**Locating a prescribed minimum direct gap among crystals of two elements**

Target: a minimum direct gap of 3.502 eV within 0.100 eV. Candidates: 9 crystals of two elements. Calculations: rev-vdW-DF2, CP2K 2026.2, one at a time.

Candidates and their known mean atomic mass:

| candidate | structure | mean atomic mass (u) |
|---|---|---|
| CuCl | zinc blende | 49.5 |
| WO2 | P6_3/mmc | 71.9 |
| SiC | P6_3mc | 20.0 |
| YI3 | P-31m | 117.4 |
| Te2C | Pa-3 | 89.1 |
| MoS2 | P6_3/mmc | 53.4 |
| HfS2 | P4_2/nmc | 80.9 |
| ZrCl4 | P2/c | 46.6 |
| SiO2 | Cc | 20.0 |

Among crystals of two elements, a higher mean atomic mass has mostly gone with a smaller minimum direct gap in earlier results. The choice of candidate follows this trend. Starting with SiO2, the minimum direct gap comes out as 5.430 eV. Above the target, so the choice moves to a higher mean atomic mass. MoS2 (53.4 u) gives 1.663 eV. A straight line through the last two results puts the target at a mean atomic mass of about 37.1 u. Nearest among those left: ZrCl4 (46.6 u), which gives 3.452 eV. The target is 3.502 eV, and this crystal meets it. Total: three runs.